Selecting from crystals of space group Pmmn by density

Among 9 crystals of space group Pmmn, one with a density of 8.99 g/cm³ (tolerance 0.20 g/cm³) is sought. Candidates are calculated one after the other with PBEsol in VASP. Each candidate's mean atomic mass, which is known beforehand, is given below.

```
candidate  mean atomic mass (u)
AlNi                       42.8
GaAlN2                     31.2
SnPbOF2                    76.0
CsRbO2                     62.6
HfSnO4                     60.2
ScAlN2                     25.0
VNi3                       56.8
RuB2                       40.9
HfNbN2                     74.9
```

Among crystals of space group Pmmn, a higher mean atomic mass has mostly gone together with a higher density in earlier results. The search uses this as a guide.

The first candidate is GaAlN2, and its density comes out as 5.85 g/cm³. That is below the target, so we choose VNi3, whose mean atomic mass of 56.8 u is higher. It gives 8.75 g/cm³. From a linear estimate through the last two results, the target lies near a mean atomic mass of 58.9 u. The closest remaining candidate is HfSnO4, at 60.2 u, which gives 8.97 g/cm³. It matches the target of 8.99 g/cm³ within the tolerance, and the search stops after three runs.